The target is a band gap of 0.951 eV, within 0.080 eV, and the candidates are 10 crystals of four elements. Calculations with LDA in GPAW 26.7.0 are run for one of them at a time. The geometry of each crystal comes from an earlier relaxation with PBEsol. The following table shows the mean atomic mass, which is known for every candidate.

```
candidate    structure  mean atomic mass (u)
MgZnHg2S4         Pmm2                    77
LiHgAs3O6           R3                    48
Al2GaIn2Sb5         C2                    96
ZrNbNO3           P2_1                    41
B3SbAsP             Cm                    43
GeBiSbSe4        I-4m2                   103
MgAg2GeTe4        Ama2                   103
Rb2ZnNiCl6       P-3m1                    51
TaPb2SbO6         Amm2                    81
Mg2Zn3CdO6          R3                    38
```

In earlier results for crystals of four elements, the mean atomic mass and the band gap mostly move in opposite directions: a higher mean atomic mass tends to come with a smaller band gap. This informs which candidate we take.

1. First we calculate MgZnHg2S4 and obtain 0.484 eV.
2. Since the value is too low, we pick a candidate with a lower mean atomic mass. That is Rb2ZnNiCl6, at 51 u, which yields 0.915 eV.

With this crystal the target of 0.951 eV is met, and the search ends after two runs.